For MoSeS (P6_3mc), we search for the number of layers that gives a band gap of 0.9 eV within 0.1 eV. The calculations use PBE+D3(BJ) in VASP. Only the settings 1, 2, 3 and 5 layers are open to calculation.

A first calculation at 1 layer gives 1.7 eV.
A first result above the target at the outermost setting leaves only one direction open. The search therefore turns to 3 layers and finds 0.3 eV.
The target lies between the results at 1 layer and 3 layers, so we try 2 layers, which lies between them, and obtain 0.9 eV.
This lies within the tolerance of the target, so the search ends.